Among 12 crystals that contain chlorine, the aim is to find one with a volume per atom of 14.5 Å³, within 1.0 Å³, by calculating the volume per atom with r2SCAN in VASP for one candidate after another. The table below lists the mean atomic mass, already known, for each candidate.

```
candidate             mean atomic mass (u)
Cs2AgBiCl6 (Fm-3m)                      80
AuCl (wurtzite)                        116
Rb2ScTlCl6 (P4/mmm)                     63
Rb2TeCl6 (Fm-3m)                        57
Cs4ZnHgCl8 (Pm)                         77
PbHCl (P4/nmm)                          81
Cs2Pb2Br5Cl (I4/mmm)                   112
Ti4Pb2Cl2O9 (C2/m)                      48
BaMgCl2F2 (Cm)                          45
Cs4Bi3Cl3 (Cm)                         126
RbKInCuCl6 (R-3m)                       52
La2B4BrClO8 (P1)                        35
```

Earlier results for crystals that contain chlorine show that those with a higher mean atomic mass mostly have a larger volume per atom, which guides the choice among these candidates.

1. The first candidate is Cs2Pb2Br5Cl, and its volume per atom comes out as 40.9 Å³.
2. Since the result is too high, the next candidate has a lower mean atomic mass. This is La2B4BrClO8, at 35 u, and it gives 13.8 Å³.

Since this is within the tolerance of the target value, this crystal is the one that was looked for, found after two runs.